# Selecting one of the crystals of space group Imm2 by its formation energy

Which of 13 crystals of space group Imm2 has a formation energy of -2.27 eV/atom, within 0.08 eV/atom? The formation energy is calculated for one candidate at a time with PBEsol in the unnamed code.

Earlier calculations give the volume per atom of each candidate:

| candidate | volume per atom (Å³) |
|---|---|
| Ga5As4P | 22.1 |
| AlCuAg | 14.1 |
| Ga2InAs3 | 24.4 |
| In5As4P | 27.6 |
| BeHg2S3 | 20.9 |
| Zn2SnO3 | 13.7 |
| NaLaHf2O6 | 13.1 |
| SrHfFe2O6 | 10.7 |
| Ga2In3P5 | 23.1 |
| ReMoTe2S2 | 21.3 |
| Mg4Cd4TeSe3S4 | 26.0 |
| Ti3Al3Co2IrRu3 | 13.1 |
| Al5As4P | 22.3 |

In earlier results on crystals of space group Imm2, the formation energy was mostly higher for those with a larger volume per atom. This trend guides the choice.

The search starts with BeHg2S3, which yields -0.46 eV/atom. Since the value exceeds the target, we pick SrHfFe2O6, with a smaller volume per atom of 10.7 Å³. Its result is -2.22 eV/atom. This is the crystal the search was looking for. It took two runs.